### Progress on adjusting share of Ga replaced by In to bring the density of AlGa4AsP4 (Cm) to a target value

The question for AlGa4AsP4 (Cm) is at which share of Ga replaced by In its density reaches 4.60 g/cm³, within 0.03 g/cm³. We answer it with LDA calculations in CP2K 2026.2. The calculations can be done at 0, 25, 50, 75 and 100 % and at no other settings.

A first run at 50 % yields 4.46 g/cm³.

Too low, and with one run we do not know in which direction to change the setting. The second run, at 75 %, gives 4.58 g/cm³.

This result is inside the tolerance, so the search is complete.